The task is to find the biaxial strain in the (10-10) plane for which the strain normal to the plane of Cd5SeS4 (R3m) equals -0.9 %, allowing 0.2 %. Runs are done with SevenNet-l3i5 in SevenNet 0.13.0. Only -1.6, -0.8, +0.8 and +1.6 % can be run, and nothing else is available.

Run 1, at -0.8 %, gives 0.9 %. As the value is too high and a crystal that is stretched in a plane usually gets thinner across it, the search moves to +0.8 %. This gives -0.9 %. This is close enough to -0.9 %, so the search ends here, after two runs.